### How the pressure can be chosen to give LuGaSn (Imma) a set volume per atom

For LuGaSn (Imma), we look for the pressure that brings the volume per atom to 22.08 Å³, allowing a deviation of 0.08 Å³, and we do so by running PBE+D3(BJ) calculations in CP2K. We should keep in mind that runs are possible only at 0, 1.5, 3 and 4.5 GPa.

Our first run is made at 0 GPa and returns 22.64 Å³. We know that pressure lowers the volume per atom. With the current value too high, this points us toward 3 GPa, and the run there gives 21.64 Å³. A linear estimate from the last two runs places the target near 1.7 GPa. The nearest setting we can use is 1.5 GPa, and there the calculation gives 22.11 Å³. Since this is within the tolerance of the target, the search ends at this point.